We asked at which strain along [100] under uniaxial stress the mean nearest-neighbour distance of Sc4InN5 (C2/m) reaches 2.202 Å, to within 0.001 Å, and answered this with PBEsol calculations in VASP. Only the settings -2, -1, 0, +1 and +2 % are accessible in these calculations.

The search begins at 0 %, with a result of 2.212 Å. At this point the value is too high. It is known that stretching a crystal usually moves its atoms apart. Following this, we chose -2 %, which gives 2.203 Å. This is within the tolerance of the target, and the search ends here.